This section searches for the biaxial strain in the (110) plane that gives SrS (rock salt) a mean nearest-neighbour distance of 3.045 Å, within 0.001 Å, using PBE in GPAW 26.7.0. In this workflow the setting can take the values 0, +1.2, +2.4 and +3.6 % and nothing in between.

We start at +3.6 % and obtain 3.054 Å. The current value is too high. Since stretching a crystal usually moves its atoms apart, the next setting has to lie on the side that corrects this, which is +2.4 %. It gives 3.045 Å. With that, the target is reached within the tolerance and the workflow stops.